## Determination of the thickness of a film with (11-20) faces that gave LiCuS (P6_3/mmc) the wanted ionisation energy

At which thickness of a film with (11-20) faces does the ionisation energy of LiCuS (P6_3/mmc) come to 5.657 eV, within 0.040 eV? r2SCAN calculations in GPAW were used to find out. Runs were restricted to 3.9, 5.8, 7.8 and 9.7 Å.

At 5.8 Å, the initial run yielded 5.404 eV. The first value was below the target. A probe at 7.8 Å was made next and yielded 5.546 eV. The step had not gone far enough. Going on to 9.7 Å gave 5.645 eV. That value lay within the tolerance, and the search was closed.